The task is to find the pressure at which the lattice parameter c of Cd4TeSeS2 (Pmm2) reaches 12.078 Å, within 0.040 Å. Calculations with rev-vdW-DF2 in VASP answer this. Calculations are available only at 0, 1.5, 3 and 4.5 GPa.

The starting point is 0 GPa. There the value is 12.932 Å. A result that is too high calls for a change of setting. The change is chosen because pressure usually shortens the lattice parameters. 3 GPa is taken next. It yields 12.266 Å. A linear estimate from the last two runs puts the target near 3.8 GPa. The closest setting that can be used is 4.5 GPa. The run there gives 12.055 Å. At 4.5 GPa the value of 12.055 Å lies close enough to 12.078 Å. The search stops after three runs.